A maximum zone-centre phonon frequency without LO shift of 223 cm⁻¹, to within 20 cm⁻¹, is the aim of a search among 13 crystals that contain magnesium. Candidates are calculated one at a time with SevenNet-0 in SevenNet 0.13.0.

The bulk modulus of each candidate is known from earlier calculations and is listed below.

| candidate | bulk modulus (GPa) |
|---|---|
| Mg3ZnSi2O8 (R-3m) | 173.23 |
| MgHg2Te2S (Imm2) | 36.45 |
| Mg4ZnO5 (R-3m) | 141.91 |
| MgGeN2 (P2_1/c) | 129.04 |
| MgZn2CdTe4 (Cm) | 38.35 |
| Mg4GeSnO8 (P3m1) | 100.09 |
| Mg2Cu3O5 (R3m) | 114.86 |
| Mg2SiSnP4 (I-4) | 64.47 |
| Mg5Se2S3 (Cm) | 50.33 |
| Mg2Zn5O7 (Cm) | 124.66 |
| MgCuO2 (P3m1) | 109.08 |
| Mg2ZnCdO4 (R-3m) | 153.68 |
| SrYbMg4Bi4 (C2/m) | 29.02 |

The choice is guided by earlier results for crystals that contain magnesium, in which those with a higher bulk modulus mostly have a higher maximum zone-centre phonon frequency without LO shift.

1. The search starts with Mg4GeSnO8, giving 709 cm⁻¹.
2. Since the target has been exceeded, MgHg2Te2S is chosen for its lower bulk modulus of 36.45 GPa, and it gives 274 cm⁻¹.
3. This is too high, so a crystal with a lower bulk modulus is taken next: SrYbMg4Bi4, with 29.02 GPa. It gives 218 cm⁻¹.

This crystal matches the target of 223 cm⁻¹, and the search is stopped.